To locate the biaxial strain in the (001) plane giving a volume per atom of 19.761 Å³ (within 0.040 Å³) for ZnS (zinc blende), a series of PBE calculations was run in VASP 6.6.1. The grid of settings comprised -2.4, -1.2, 0, +1.2 and +2.4 % only.

The search began at 0 %, where the value was 20.179 Å³.

Because stretching a crystal usually gives it more volume, and the result up to that point was too high, -1.2 % was chosen next. It gave 19.970 Å³.

From the last two points, a linear estimate put the target at roughly -2.4 %. The closest setting, -2.4 %, was used next and gave 19.752 Å³.

This was within the tolerance, and the search ended.